At what biaxial strain in the (001) plane does the density of AgAuS (Cmcm) equal 9.450 g/cm³ to within 0.007 g/cm³? This is determined by PET-OMat-S+D3(BJ) calculations in UPET 0.3.1. The set of permitted settings is restricted to -0.75, 0, +0.75 and +1.5 %.

Starting at +1.5 %, the result is 9.392 g/cm³. It is known that stretching a crystal usually lowers its density. With the present value too low, the next run uses 0 % and gives 9.470 g/cm³. With the target enclosed between the values at 0 % and +1.5 %, the next setting is +0.75 %, which lies between them. It yields 9.433 g/cm³. The target 9.450 g/cm³ is bracketed by the results for the adjacent settings 0 % and +0.75 %, and neither result is within the tolerance. Of the two, +0.75 % comes closer, at 9.433 g/cm³. Interpolating linearly, the target would be reached near +0.41 %.